## Sn2Bi2O7 (Fd-3m): finding the share of Bi replaced by Sb that gives a chosen formation energy

At what share of Bi replaced by Sb does the formation energy of Sn2Bi2O7 (Fd-3m) reach −1.455 eV/atom, within 0.006 eV/atom? Calculations with PBE in GPAW answer this question. The available runs are limited to 0, 25, 75 and 100 %.

The first run, at 100 %, gives −1.341 eV/atom. With the first run at the edge of the range and its value too high, one side of the range is closed. The next run is at 25 %. Its value is −1.430 eV/atom. A linear estimate from the last two runs puts the target near 4 %. We run at 0 %, the closest available setting, and obtain −1.458 eV/atom. The result falls within the tolerance around the target. The search is complete after three runs.